The question now is which of 12 crystals that contain indium has a band gap of 1.638 eV, to within 0.100 eV. I calculate the band gap with PBE0 in VASP, one candidate at a time. For the structures I relied on a prior relaxation with r2SCAN, a separate method from the one behind these numbers.

For every candidate the mean atomic mass is known in advance, as the following table shows.

```json
[
  {"candidate": "AlIn2P2N (Pm)", "mean atomic mass (u)": 55.43},
  {"candidate": "In5SbAs4 (I-4m2)", "mean atomic mass (u)": 99.55},
  {"candidate": "Al3InSb4 (P-43m)", "mean atomic mass (u)": 85.35},
  {"candidate": "ScAl2InN4 (I-4m2)", "mean atomic mass (u)": 33.72},
  {"candidate": "ScGa2In3N6 (C2/m)", "mean atomic mass (u)": 51.08},
  {"candidate": "In3SbAs2 (I-4m2)", "mean atomic mass (u)": 102.68},
  {"candidate": "Sc4InN5 (Immm)", "mean atomic mass (u)": 36.47},
  {"candidate": "YIn3O6 (Pc)", "mean atomic mass (u)": 52.94},
  {"candidate": "Al3GaIn2As3P3 (Cm)", "mean atomic mass (u)": 58.17},
  {"candidate": "ScInN2 (P3m1)", "mean atomic mass (u)": 46.95},
  {"candidate": "AlIn4As3P2 (Cm)", "mean atomic mass (u)": 77.30},
  {"candidate": "ScInO3 (R32)", "mean atomic mass (u)": 41.55}
]
```

Earlier results tell me that, for crystals that contain indium, the band gap mostly goes down when the mean atomic mass goes up. This guides which candidate I try next.

To begin, I calculate YIn3O6 and obtain a band gap of 4.083 eV. Too high, then. I move to In5SbAs4, whose mean atomic mass is higher at 99.55 u, and get 0.496 eV. A straight line through the last two results puts the target at a mean atomic mass of about 84.71 u. Of the crystals left, Al3InSb4 comes nearest, at 85.35 u, and it gives 2.302 eV. So the search finds nothing. My results, read together with the rule behind the search, put the wanted mean atomic mass between 85.35 u and 99.55 u, yet I have no untried candidate in that range. For reference, the closest value was the one for Al3InSb4, 2.302 eV.